We want a crystal with an estimated Vickers hardness of 17.2 GPa, to within 0.4 GPa, from a list of 12 crystals of space group I-4m2. The calculations, with LDA in CP2K, go one candidate at a time.

For each of the candidates, the bulk modulus is known from previous calculations:

\begin{tabular}{lr}
\hline
candidate & bulk modulus (GPa) \\
\hline
Al3P2N & 110.9 \\
AlIn2AsP2 & 72.4 \\
GaIn2Sb2P & 56.1 \\
Si5Sn & 85.2 \\
AlGa2N3 & 200.2 \\
Ge4Sn & 64.3 \\
Al5As2P3 & 82.8 \\
AlGa2Sb3 & 56.2 \\
Al2GaAs2P & 78.9 \\
Al2InSbP2 & 70.2 \\
In3As2P & 62.9 \\
AlB2AsP2 & 126.2 \\
\hline
\end{tabular}

Among crystals of space group I-4m2, a higher bulk modulus has mostly gone together with a higher estimated Vickers hardness in earlier results, and the search makes use of this.

Starting with Si5Sn, we find an estimated Vickers hardness of 8.4 GPa. The last result lies below the target, which calls for a higher bulk modulus. The candidate AlGa2N3, at 200.2 GPa, yields 17.4 GPa. This is close enough to the target of 17.2 GPa, so this crystal is the one the search was looking for, found after two runs.